## Setting the mean nearest-neighbour distance of AlB2 (P6/mmm) by varying the biaxial strain in the (0001) plane

We search for the biaxial strain in the (0001) plane at which the mean nearest-neighbour distance of AlB2 (P6/mmm) equals 1.8878 Å within 0.0030 Å, using PBE in CP2K. Runs can only be done at -4.5, -3, -1.5 and 0 %. Nothing in between is available.

The first run, at 0 %, gives 1.9534 Å. The value so far is too high. Since stretching a crystal usually moves its atoms apart, the next run moves to -1.5 %, which gives 1.9302 Å. The linear estimate from the last two runs puts the target near -4.2 %. We run at -4.5 %, the closest setting, and obtain 1.8861 Å. This meets the tolerance, which ends the search after three runs.